To find which of 12 crystals that contain cadmium has a Debye temperature of 178 K within 10 K, I calculated the candidates one by one using MACE 0.3.16 at the MACE-MPA-0 level.

Earlier calculations give the mean nearest-neighbour distance for every candidate, as shown below.

```
candidate     structure  mean nearest-neighbour distance (Å)
Mg2ZnCdO4          Amm2                                 2.01
SrLi8CdB4O12       P2/m                                 1.66
ScAl2InCd2O8         Pm                                 2.00
Zn3CdTe2Se2          Pm                                 2.57
Cd4Te2SeS           R3m                                 2.71
MgZnCdO3           C2/m                                 2.13
ZnCd2HgTe4           Pm                                 2.79
MgZnCdO3           Imm2                                 2.04
ZnCd3Te2SeS        Pmm2                                 2.61
TiCdN2            I-42d                                 2.02
Zn2CdCuO4            Pm                                 2.01
Cd2SeS           P4/mmm                                 2.81
```

For crystals that contain cadmium, earlier results indicate that the Debye temperature is mostly lower where the mean nearest-neighbour distance is larger. I chose the candidates accordingly.

A first calculation for MgZnCdO3 (Imm2) gave 349 K.

The value was too high. ZnCd3Te2SeS has a larger mean nearest-neighbour distance (2.61 Å) and gave 184 K.

With this result inside the tolerance, this crystal is the one sought, found after two runs.